This entry searches 13 crystals that contain gold for one with a longitudinal speed of sound of 3.32 km/s, within 0.06 km/s. Each candidate is calculated in turn with PET-OMat-S in UPET 0.3.1. Earlier calculations already give the volume per atom for every candidate, as listed here.

| candidate | structure | volume per atom (Å³) |
|---|---|---|
| Mn2NiAu | P4/mmm | 14.255 |
| AgAuPdSn | Pm | 18.380 |
| CuAuPdSn | Pmm2 | 16.792 |
| CsRb3Au7Sn2 | R3m | 32.132 |
| RbCd6Au4 | P-6m2 | 23.884 |
| Sr2Au3PdGe4 | Ibam | 21.711 |
| LaNbCoAu | Amm2 | 21.236 |
| InCuAu2 | P4/mmm | 17.477 |
| SrAuH3 | cubic perovskite | 12.471 |
| Co3AuSn4 | C2/m | 18.536 |
| In7Au4Bi | Amm2 | 25.664 |
| VAu7 | Fm-3m | 17.739 |
| ZnAu3 | Cu3Au type | 17.179 |

Earlier results for crystals that contain gold show that those with a larger volume per atom mostly have a lower longitudinal speed of sound, which helps guide the choice. The search starts with In7Au4Bi, which gives 2.60 km/s. Since the result is below the target, a crystal with a smaller volume per atom comes next. Co3AuSn4, at 18.536 Å³, gives 4.04 km/s. A straight line through the last two results puts the target at a volume per atom of about 22.100 Å³. Of the candidates left, Sr2Au3PdGe4 comes nearest, at 21.711 Å³, and gives 3.30 km/s. This crystal is within the tolerance, and the search is complete.